# A search among crystals that contain nitrogen for a given density: progress report

The question is which of 12 crystals that contain nitrogen has a density of 3.873 g/cm³, within 0.300 g/cm³. We calculate the density with SCAN in VASP 6.6.1, one candidate at a time.

For each candidate we already know the mean atomic mass, as shown below.

| candidate | mean atomic mass (u) |
|---|---|
| AlGaIn2N4 (P-4m2) | 47.80 |
| MgHfN2 (R-3m) | 57.70 |
| AlGaIn10N12 (I-42m) | 58.87 |
| TiMoCN (R3m) | 42.46 |
| GaIn5N6 (P-4m2) | 60.66 |
| AlSbAsN (P3m1) | 59.42 |
| TaNbN2 (Pmm2) | 75.47 |
| AlGaPN (Pmm2) | 35.42 |
| Hf5NbN6 (P-3m1) | 89.12 |
| Ca6SiGeN2 (Fm-3m) | 36.92 |
| Mg3ZnN (Pm-3m) | 30.46 |
| YScN2 (P4/mmm) | 40.47 |

A useful guide comes from earlier results for crystals that contain nitrogen: where the mean atomic mass is higher, the density is mostly higher as well. A first run for TiMoCN yields 7.065 g/cm³. The target lies lower, so we went to a crystal with a lower mean atomic mass: Mg3ZnN, at 30.46 u, which gives 3.337 g/cm³. From a linear estimate through the last two points, the target corresponds to a mean atomic mass near 32.19 u. The closest candidate left is AlGaPN, at 35.42 u, which yields 3.905 g/cm³. That matches the target of 3.873 g/cm³ within the tolerance, and the search ends after three runs.